Screening crystals of space group P3m1 by band gap

This part of the data set looks for a crystal among 15 crystals of space group P3m1 whose band gap is 0.9 eV, to within 0.1 eV. Candidates are calculated one after the other with PBEsol in Quantum ESPRESSO 7.5. The calculations start from crystal structures that had previously been relaxed with PBE.

For every candidate, the mean atomic mass is known in advance and is listed in the following table.

```
candidate  mean atomic mass (u)
Mg6Se5S                      48
Zn3CdTe4                    102
AlGaIn2N4                    48
ScB5N6                       15
Ta2V3CN4                     58
Si3Ge4Sn                     62
Si2Ge3C3                     39
HfVC                         80
HfV2CN2                      53
MgZn2HgS4                    60
TaNbN2                       75
ScGa2N3                      38
AlGaBN3                      25
HfSi4C5                      35
WMoN2                        77
```

Among crystals of space group P3m1, earlier results indicate that a higher mean atomic mass mostly goes with a smaller band gap, so the search was steered by the mean atomic mass of each candidate.

1. For HfVC, the first crystal tried, the result is 0.0 eV.
2. The value falls short, so MgZn2HgS4 is calculated next, as its mean atomic mass of 60 u is lower. This gives 0.8 eV.

This crystal is therefore the one the search was looking for, found after two runs.